### Memo: which of the crystals that contain silicon meets the wanted band gap

I am looking for a crystal among 9 crystals that contain silicon whose band gap is 2.6 eV, give or take 0.2 eV. Each candidate is calculated separately with AM05 in SIESTA. I did not relax the structures in this step. They had been relaxed with r2SCAN beforehand.

The mean atomic mass of each candidate is known in advance, as listed here.

| candidate | mean atomic mass (u) |
|---|---|
| Sc2Si2O7 (C2/m) | 23.5 |
| CoRuSi4 (R-3m) | 45.4 |
| TiSiO4 (P6_3mc) | 23.3 |
| Zr2HfCo6Si6 (C2/m) | 58.9 |
| CoSi (NiAs type) | 43.5 |
| Ta2V2Si4As3P (I4mm) | 69.3 |
| Ni5SiAs (P4/mmm) | 56.6 |
| SiO2 (P3_221) | 20.0 |
| ZrSiC2 (P6_3mc) | 35.8 |

Earlier results for crystals that contain silicon show that those with a higher mean atomic mass mostly have a smaller band gap. This relation guides the choice among the candidates.

First run: CoRuSi4, giving 0.0 eV.

Since the result is below the target, I picked a crystal with a lower mean atomic mass: Sc2Si2O7, at 23.5 u. It gives 4.3 eV.

From the last two runs, a straight line reaches the target at a mean atomic mass of about 32.2 u. I took ZrSiC2 (35.8 u), the nearest one left, and got 0.7 eV.

I am closing this search without a match after three runs. To reach 2.6 eV, the results and the search rule put the required mean atomic mass between 23.5 u and 35.8 u, and I have no untried candidate in that interval. The nearest result came from Sc2Si2O7, with 4.3 eV.